Exercise: which of 9 crystals that contain scandium has a transverse speed of sound of 4.08 km/s, within 0.08 km/s? The transverse speed of sound is calculated with PET-OMAD-S in UPET 0.3.1, one candidate at a time.

Known beforehand is the mean atomic mass of every candidate:

| candidate | structure | mean atomic mass (u) |
|---|---|---|
| Y9Sc2InN12 | C2/m | 49 |
| YSc2GaN4 | R3m | 38 |
| YSc2N3 | P2/m | 37 |
| YScAlN3 | P3m1 | 34 |
| ScTaAl2As2 | F222 | 72 |
| RbScS2 | R-3m | 49 |
| Sc2Al2InN5 | C2/m | 33 |
| Sc4InN5 | C2/m | 36 |
| Sc3InO | Pm-3m | 53 |

For crystals that contain scandium, earlier results show that those with a higher mean atomic mass mostly have a lower transverse speed of sound, so the choice follows mean atomic mass.

Calculating RbScS2 first yields a transverse speed of sound of 3.05 km/s. Since the value is too low, YScAlN3 follows, its mean atomic mass being lower at 34 u. It yields 4.85 km/s. Linear estimate from the last two results: a mean atomic mass of about 40 u. The closest remaining candidate is YSc2GaN4, at 38 u. It gives 4.05 km/s. Its value matches 4.08 km/s within the tolerance, so this is the crystal looked for.